This part looks for the biaxial strain in the (001) plane that gives GaIn2As3 (I-4m2) a volume per atom of 26.34 Å³, within 0.04 Å³. All runs use PBEsol in VASP 6.6.1. The settings we can compute are limited to -1.2, 0, +1.2 and +2.4 %.

The starting point is +1.2 %, with a result of 26.62 Å³.

So far the result is too high. We know that stretching a crystal usually gives it more volume, and that points the search toward -1.2 %. The run with -1.2 % gave 26.03 Å³.

Following a straight line through the last two runs, the target falls at about +0.1 %. So the next run is at 0 %, the nearest available setting, giving 26.34 Å³.

That is inside the tolerance for a target of 26.34 Å³, so we stop after three runs.